# Finding a crystal with a chosen density among crystals with the cubic perovskite structure that contain oxygen

A density of 7.491 g/cm³, to within 0.200 g/cm³, is sought among 11 crystals with the cubic perovskite structure that contain oxygen. Each candidate in turn is calculated with r2SCAN in VASP. Each candidate is listed below together with its mean atomic mass, which is already known.

```
candidate  mean atomic mass (u)
NdGaO3                     52.4
ZrGeO3                     42.4
CaMnO3                     28.6
RuBiO3                     71.6
ScBiO3                     60.4
CaZrO3                     35.9
BaZrO3                     55.3
MgTaO3                     50.7
LiNbO3                     29.6
SrWO3                      63.9
SrMoO3                     46.3
```

In earlier results for crystals with the cubic perovskite structure that contain oxygen, a higher density was mostly found where the mean atomic mass was higher. This relation, limited to crystals with the cubic perovskite structure that contain oxygen, is used to select candidates. The first candidate is SrMoO3, with a density of 6.112 g/cm³. Since the result falls short of the target, BaZrO3 is chosen next for its higher mean atomic mass of 55.3 u. Its value is 6.138 g/cm³. That falls short, so the next candidate is SrWO3, with a higher mean atomic mass of 63.9 u. The calculation gives 8.348 g/cm³. A linear estimate from the last two results places the target at a mean atomic mass of about 60.6 u. The nearest remaining candidate is ScBiO3, at 60.4 u, which yields 7.562 g/cm³. The search therefore ends here, after four runs, with this crystal as the answer.